At which biaxial strain in its plane does the band gap of Sb2Te2Se (single layer) come to 1.165 eV, within 0.008 eV? This is determined here with HSE06 calculations carried out in VASP. All structures entering these calculations had previously been relaxed with PBEsol. Only the settings -3, -1.5, 0, +1.5 and +3 % are available for the runs.

Starting at 0 %, the calculation returns 1.101 eV. This is too low, and a single run does not show which way the setting should move, so a second run is made at +1.5 %. It gives 1.050 eV. A straight line through the last two results reaches the target at about -1.9 %. The nearest available setting is -1.5 %, which gives 1.140 eV. Drawing a straight line through the last two runs places the target near -2.3 %. The closest setting that can be used is -3 %, and there the result is 1.159 eV. This is within the tolerance, and the search ends here after four runs.